The question here is at which share of Lu replaced by Y the volume per atom of LuNiSb (half-Heusler) reaches 19.90 Å³, to within 0.04 Å³. We answer it with PBEsol calculations in VASP. Only a fixed set of settings is available for the runs, namely 0, 25, 50, 75 and 100 %.

To start, we try 100 %, which gives 20.56 Å³.
With the starting setting at one extreme and its result too high, the remaining options all lay in one direction. Following that direction, 50 % was run next and gave 20.14 Å³.
From a linear estimate based on the last two runs, about 21 % should reach the target. The closest setting available is 25 %, giving 19.93 Å³.
The value is within the tolerance, which completes the search after three runs.